The question was at which pressure the density of H2C5S2BrN2 (P2_1/c) reaches 2.567 g/cm³, within 0.020 g/cm³. I answered it with r2SCAN+D4 calculations in the unnamed code. Only 0, 1, 2, 3 and 4 GPa are available as settings for these runs.

I started at 0 GPa, which gave 2.147 g/cm³. With the current value too low, and given that pressure raises the density, the sensible next step was 2 GPa. It produced 2.411 g/cm³. Going by a straight line through the last two points, about 3.2 GPa should hit the target. The nearest setting, 3 GPa, gave 2.498 g/cm³. The last two runs, joined by a straight line, point to roughly 3.8 GPa. I used 4 GPa, the closest available, and it gave 2.573 g/cm³. With that, the target of 2.567 g/cm³ is met within the tolerance, and the search is done.